Screening films with (10-11) faces for a given value of band gap

Which of 9 films with (10-11) faces has a band gap of 1.830 eV, within 0.100 eV? The band gap is calculated with PBE in VASP 6.6.1, one candidate at a time. Earlier calculations provide the mean nearest-neighbour distance for every candidate, as listed in the table.

```
candidate       crystal structure                     film  mean nearest-neighbour distance (Å)
Rb2O(10-11)                  R-3m                   14.6 Å                                 2.73
Ni3S2(10-11)                    –   8 Å, Ni at the surface                                 2.22
NaSbO3(10-11)                 R-3                   13.5 Å                                 2.06
BaCd2P2(10-11)              P-3m1                   10.3 Å                                 2.76
AlGaO3(10-11)                 R-3                   12.2 Å                                 1.85
IrTe2(10-11)            CdI2 type                    8.6 Å                                 2.62
LiNbO3(10-11)                 R-3                    8.7 Å                                 1.89
AlCo(10-11)                  R-3m                    4.7 Å                                 2.37
GeSb2(10-11)                    –  11 Å, Ge at the surface                                 2.86
```

Since earlier results for films with (10-11) faces show that those with a larger mean nearest-neighbour distance mostly have a smaller band gap, the mean nearest-neighbour distance of each candidate offered a guide to where its band gap would lie.

1. The first candidate is Ni3S2(10-11), and its band gap comes out as 0.000 eV.
2. With the value too low, a candidate with a smaller mean nearest-neighbour distance follows. AlGaO3(10-11), whose mean nearest-neighbour distance is 1.85 Å, gives 2.493 eV.
3. According to a straight line through the last two results, a mean nearest-neighbour distance of about 1.95 Å should meet the target. The closest of the remaining crystals is LiNbO3(10-11), with 1.89 Å, which gives 3.652 eV.
4. For LiNbO3(10-11), the value moved away from the target. The mean nearest-neighbour distance is evidently not the only factor, and the search continues. With the value too high, a candidate with a larger mean nearest-neighbour distance follows. NaSbO3(10-11), whose mean nearest-neighbour distance is 2.06 Å, gives 1.786 eV.

This matches the target of 1.830 eV, so the search stops with this crystal.